### Matching a set volume per atom within crystals that contain boron

Using SevenNet-l3i5 in SevenNet, the volume per atom is calculated candidate by candidate until one of the 13 crystals that contain boron comes within 0.200 Å³ of 11.441 Å³. For each candidate, the table gives the mean atomic mass, which is known beforehand.

| candidate | structure | mean atomic mass (u) |
|---|---|---|
| B2PN | Pmc2_1 | 17 |
| AlBAs2 | P3m1 | 47 |
| Al2BN3 | P6_3mc | 18 |
| LaSiB12 | P4/mmm | 21 |
| ReB2 | P6_3/mmc | 69 |
| MnWMoB2 | Cmmm | 71 |
| TiTaB2 | R-3m | 63 |
| NiMo2B2 | Immm | 54 |
| NiPdB | Pmn2_1 | 59 |
| AlB3N4 | P3m1 | 14 |
| Fe3NiB4 | Imm2 | 34 |
| CoB | Cmcm | 35 |
| CrB4 | Immm | 19 |

For crystals that contain boron, earlier results suggest that the volume per atom is mostly larger where the mean atomic mass is higher. Candidates are chosen with this in mind.

First in line is LaSiB12, with a volume per atom of 10.287 Å³.

Since the value is below the target, a candidate with a higher mean atomic mass is chosen: Fe3NiB4, at 34 u. Its result is 8.021 Å³.

The result for Fe3NiB4 moved away from the target, against the rule of thumb, so mean atomic mass is not all that counts. The search goes on. With the result too low, NiMo2B2 follows, having a higher mean atomic mass of 54 u. It gives 10.422 Å³.

A straight line through the last two results puts the target at a mean atomic mass of about 62 u. Of the remaining candidates, TiTaB2 comes nearest (63 u), and it gives 11.890 Å³.

A linear estimate from the last two results gives a mean atomic mass of about 60 u. With 59 u, NiPdB is the closest of the remaining crystals, and it yields 11.393 Å³.

The target of 11.441 Å³ is met by NiPdB, at 11.393 Å³, and the search ends after five runs.